Search over biaxial strain in the (001) plane for AlGa7P8 (P-4m2): the strain normal to the plane should come to 1.091 % within 0.200 %. Calculations: MACE-MPA-0, MACE 0.3.16. The available settings are -2.4, -1.2, +1.2 and +2.4 %, and no runs can be made at other values.

Run 1 at +2.4 % yields -2.568 %. The last result is too low, and a crystal that is stretched in a plane usually gets thinner across it. The next run therefore uses -1.2 % and gives 1.191 %. This is within the tolerance, so the search ends. By interpolation, 1.091 % exactly would fall at about -1.10 %.